The aim is to find the biaxial strain in the (001) plane at which the mean nearest-neighbour distance of Si8Ge5C3 (Cm) comes to 2.1392 Å, within 0.0020 Å, using PBEsol calculations in VASP. The accessible settings are limited to -1.2, 0, +1.2 and +2.4 %, and no intermediate values can be run.

Starting at 0 %, the result is 2.1156 Å.

It is known that stretching a crystal usually moves its atoms apart. With the current value too low, the search moves to +2.4 %, and the run returns 2.1390 Å.

This meets the target of 2.1392 Å within the tolerance, and no further runs are needed after two runs.